Share of S replaced by Se required for a target density in MgCdS2 (P3m1)

The question was at which share of S replaced by Se the density of MgCdS2 (P3m1) reached 3.517 g/cm³, within 0.040 g/cm³. It was answered with MACE-MPA-0 calculations in MACE. Runs were available for 0, 16.7, 66.7, 83.3 and 100 %, and only for these.

The search began at 66.7 %, which gave 3.990 g/cm³. The value was above the target. With one run only the direction was unknown, so 100 % was tried next, giving 4.256 g/cm³. From the last two runs, a linear estimate placed the target near 7 %. Since 0 % was the closest available setting, it was used, giving 3.376 g/cm³. Taking a straight line through the previous two runs, the target lay at about 16 %. 16.7 % was the nearest setting available and gave 3.544 g/cm³. The result lay within the tolerance of the target, so no further runs were made.